**Screening crystals of two elements by minimum direct gap**

This part of the data set looks for a crystal among 15 crystals of two elements whose minimum direct gap is 1.14 eV, to within 0.10 eV. Candidates are calculated one after the other with r2SCAN+D3(BJ) in the unnamed plane-wave code.

The table below shows the volume per atom of every candidate, as known from earlier calculations.

| candidate | structure | volume per atom (Å³) |
|---|---|---|
| NiO2 | CdI2 type | 9.75 |
| TiO2 | R3m | 11.26 |
| MoO2 | R3m | 11.22 |
| Ga2S3 | R-3m | 18.78 |
| InP | wurtzite | 25.41 |
| RuS2 | Pnnm | 15.18 |
| MoSe2 | R3m | 20.46 |
| Nb2O5 | Pmmn | 13.93 |
| Sb2Se3 | C2/m | 28.11 |
| Lu2O3 | Ia-3 | 13.79 |
| Sb2Se3 | Pnma | 27.71 |
| ZrS2 | R-3m | 22.92 |
| SiC | R3m | 10.23 |
| Al2Se5 | C2/m | 24.91 |
| ZrSe2 | CdI2 type | 25.53 |

For crystals of two elements, earlier results show that the volume per atom and the minimum direct gap mostly move in opposite directions, with a larger volume per atom usually meaning a smaller minimum direct gap. This pattern guided which candidates were tried. For MoO2, the first crystal tried, the result is 1.61 eV. To bring the value down, the search turns to Lu2O3, which has a larger volume per atom of 13.79 Å³. Its result is 4.11 eV. With Lu2O3, the result moved the wrong way despite the rule of thumb, so other factors besides the volume per atom play a part. The search is continued. Being above the target, this calls for a larger volume per atom. The next candidate is therefore Sb2Se3 (C2/m), whose volume per atom of 28.11 Å³ leads to 0.88 eV. A linear estimate from the last two results suggests a volume per atom of about 26.96 Å³. Among the crystals not yet calculated, Sb2Se3 (Pnma) is the closest, at 27.71 Å³, and its result is 1.15 eV. That result matches the target of 1.14 eV, so this crystal is the one that was sought.